How the biaxial strain in the (0001) plane sets the volume per atom of CdPbTeSe (R3m)

Suppose we need the volume per atom of CdPbTeSe (R3m) to be 28.08 Å³, to within 0.03 Å³. At which biaxial strain in the (0001) plane does that happen? Calculations with PBEsol in VASP can tell us. For this question, the allowed settings are 0, +1, +2 and +3 %. A run at any other setting is not possible.

The first calculation, at +1 %, gives 27.84 Å³.

So far the value is too low. Since stretching a crystal usually gives it more volume, the next setting should lie on the side this points to, so we try +2 %. It gives 28.06 Å³. Since this lies within the tolerance, no further runs are needed.